The question here is at which pressure the density of WMo3Se2S6 (Cm) reaches 6.36 g/cm³, within 0.03 g/cm³. It is answered with r2SCAN+D3(BJ) calculations in VASP 6.6.1. Calculations for this entry are available only at 0, 2, 4 and 6 GPa.

The first run, at 0 GPa, gives 6.13 g/cm³.

Given that pressure raises the density, a result that is too low calls for a move toward 2 GPa. The run there gives 6.37 g/cm³.

The value is close enough to the target of 6.36 g/cm³, which ends the search after two runs.